Screening crystals that contain manganese for a chosen density

One at a time, 10 crystals that contain manganese are calculated with PBE in the unnamed plane-wave code until one has a density of 3.766 g/cm³, within 0.200 g/cm³. The candidates and their known mean atomic mass are as follows:

| candidate | mean atomic mass (u) |
|---|---|
| MnH4Cl2O2 (C2/m) | 18 |
| Mn2Fe2Ni5Pt (P4mm) | 71 |
| Mn2In3Rh2Sb (Pm) | 98 |
| Mn4Al4CoNi3Si4 (P-43m) | 42 |
| CsMnAs2Te7 (C2) | 112 |
| Ti2MnCo (P4/mmm) | 52 |
| MgMnF4 (P4/mmm) | 26 |
| MnCrAlSb (P2_1) | 64 |
| Mn2Au (I4/mmm) | 102 |
| NaMnO2 (C2/m) | 27 |

The choice is guided by earlier results for crystals that contain manganese: where the mean atomic mass is higher, the density is mostly higher as well.

1. First comes Ti2MnCo, which gives 6.638 g/cm³.
2. This is more than the target, which points toward a lower mean atomic mass. MgMnF4, with 26 u, gives 3.835 g/cm³.

Being close enough to 3.766 g/cm³, this crystal ends the search.